Among 9 crystals of space group Imm2 that contain arsenic, we searched for one with a minimum direct gap of 1.509 eV, within 0.060 eV, calculating the minimum direct gap with SCAN in VASP for one candidate at a time. All calculations used structures previously relaxed with r2SCAN. The following table contains the mean atomic mass of all candidates, which was known in advance.

```
candidate	mean atomic mass (u)
Ga2InAs3	79.84
B3Sb2As	58.48
As3N5	36.85
AlIn2SbAs2	88.04
AlIn2As2P	72.91
In3As2P	87.55
Al5AsP4	33.37
B3SbAs2	50.67
Al2BAsP2	33.61
```

Among crystals of space group Imm2 that contain arsenic, a higher mean atomic mass had mostly gone with a smaller minimum direct gap in earlier results, and this was used to select the next candidate.

For Al2BAsP2, calculated first, the minimum direct gap came out as 1.723 eV.

As the result was too high, As3N5 followed, with a higher mean atomic mass of 36.85 u. It gave 1.938 eV.

Contrary to the guiding tendency, the result for As3N5 moved away from the target. Factors other than the mean atomic mass evidently played a role, and the search continued. Since the value exceeded the target, the next candidate was chosen with a higher mean atomic mass. The calculation for B3SbAs2 (50.67 u) yielded 1.581 eV.

The last two results, joined by a straight line, pointed to a mean atomic mass of about 53.46 u. Among those left, B3Sb2As was closest at 58.48 u, and it gave 1.470 eV.

The search among crystals ended here, as this candidate matched the target within the tolerance.